## Biaxial strain in the (0001) plane needed for a target strain normal to the plane in PtRh (R-3m)

Goal: find the biaxial strain in the (0001) plane at which PtRh (R-3m) has a strain normal to the plane of −1.40 %, within 0.10 %. We use r2SCAN calculations in the unnamed plane-wave code. Values are available at -1.6, -0.8, +0.8 and +1.6 %. Other settings have no entries.

The first run, at −1.6 %, gives 1.55 %. Because a crystal that is stretched in a plane usually gets thinner across it, a value that is too high calls for a move to +0.8 %. The run with +0.8 % gives −0.69 %. A linear estimate places the target at about +1.56 %. So the next run is at +1.6 %, which gives −1.34 %. The target is met within the tolerance. The search ends after three runs.